The task is to find the pressure at which ZnS (zinc blende) has a volume per atom of 19.14 Å³, within 0.06 Å³. The calculations use PBEsol in SIESTA 5.4.2. Results can be obtained at 0, 2, 4 and 6 GPa only.

The first run is at 0 GPa and gives 19.58 Å³. So far the value is too high. It is known that pressure lowers the volume per atom. This points to 2 GPa as the next setting. The result is 19.10 Å³. This lies within the tolerance. The search ends after two runs. For exactly 19.14 Å³, interpolation between the runs gives about 1.83 GPa.